For Ta2O5 (C2/c), runs with CAM-B3LYP in VASP search for the strain along [100] under uniaxial stress that brings the band gap to 7.719 eV, within 0.009 eV. All crystal structures had been relaxed with HSE06 before these calculations. Runs are possible only at 0, +0.75, +1.5 and +2.25 %.

The search begins at 0 %, with a result of 7.840 eV. Starting from an extreme setting gave a value that was too high. That leaves settings on one side only, and +1.5 % comes next, with a result of 7.714 eV. This falls within the tolerance, so the search for 7.719 eV ends with two runs. Exactly 7.719 eV would correspond, by interpolation, to about +1.440 %.